Our goal is a crystal with a minimum direct gap of 2.073 eV, allowing 0.070 eV either way. There are 11 crystals of four elements to choose from, and each calculation, done with rVV10 in the unnamed plane-wave code, covers one of them.

From earlier calculations we already know the volume per atom of every candidate:

| candidate | structure | volume per atom (Å³) |
|---|---|---|
| CaCdPF | P4/nmm | 18.8 |
| Si4Sn4Te9S3 | P1 | 32.0 |
| AlGaBN3 | Amm2 | 12.3 |
| PbAs2Te2Se2 | R-3m | 28.5 |
| MgGeSn2O4 | Pm | 17.5 |
| GeSnBi4S8 | C2/m | 25.9 |
| CsCaLiF4 | P4/mmm | 19.9 |
| LaNbPb2O6 | Pmm2 | 17.8 |
| LaTaPb2O6 | Pmm2 | 17.7 |
| WMo3Te5S3 | Cm | 23.6 |
| ZnCdPb2O4 | I4mm | 18.1 |

To choose the next candidate, we use a trend from earlier results for crystals of four elements: where the volume per atom is larger, the minimum direct gap is mostly smaller.

We start with PbAs2Te2Se2, which gives 0.171 eV.

Since the result is too low, CaCdPF comes next. Its volume per atom of 18.8 Å³ is smaller. The calculation gives 1.065 eV.

This is too low, so a crystal with a smaller volume per atom is chosen next: AlGaBN3, with a volume per atom of 12.3 Å³. It gives 2.034 eV.

The result is close enough, so the search can stop here with this crystal.